**Finding the biaxial strain in the (0001) plane that gives a target band gap for Mo4Se7S (P3m1)**

Target: band gap of Mo4Se7S (P3m1) equal to 0.61 eV within 0.01 eV, varying biaxial strain in the (0001) plane. Method PBE+D3(BJ), code VASP. There are no runs outside -1.6, -0.8, 0, +0.8 and +1.6 %, so intermediate settings cannot be checked.

The initial calculation at 0 % gives 0.59 eV.

Below the target, and one run cannot tell which way to move. At -0.8 %: 0.61 eV. The target was 0.61 eV, and this result is within the tolerance, which ends the search.